Zn4Cd2SnPbTe8 (Pm): adjusting the biaxial strain in the (010) plane to reach a set in-plane stress

The task in this exercise is to find the biaxial strain in the (010) plane that brings the in-plane stress of Zn4Cd2SnPbTe8 (Pm) to 1.29 GPa, to within 0.10 GPa, using r2SCAN as implemented in VASP 6.6.1. Calculations are available only at the following settings: -2.4, -1.2, +1.2 and +2.4 %.

A first calculation at +1.2 % returns 0.63 GPa. So far the result is too low. We know that more stretching needs more tensile stress. Following that, the next run uses +2.4 % and yields 1.23 GPa. Since this result is within the tolerance of the target, no further run is needed.